**Finding the strain along [1-100] under uniaxial stress that gives Ti3Co3Si2Ge (P-6) a chosen density of states near the Fermi level**

The strain along [1-100] under uniaxial stress is varied until the density of states near the Fermi level of Ti3Co3Si2Ge (P-6) comes to 0.701 states/eV per atom, within 0.007 states/eV per atom. The runs use revTPSS in VASP. The structures were relaxed with a different method, LDA, before these calculations. The available settings are -2.4, -1.2, 0, +1.2 and +2.4 %, and no others can be run.

At 0 %, the first value is 0.719 states/eV per atom. Too high so far. To learn the direction, a second run is made at +1.2 %, giving 0.758 states/eV per atom.

The last step took the value further from the target. The next run is at -1.2 %, on the other side, and gives 0.686 states/eV per atom. No available setting meets the target. The neighbouring settings -1.2 % and 0 % give results on either side of 0.701 states/eV per atom, but both miss the tolerance. Closest is -1.2 %, at 0.686 states/eV per atom. Linear interpolation puts the target at about -0.7 %.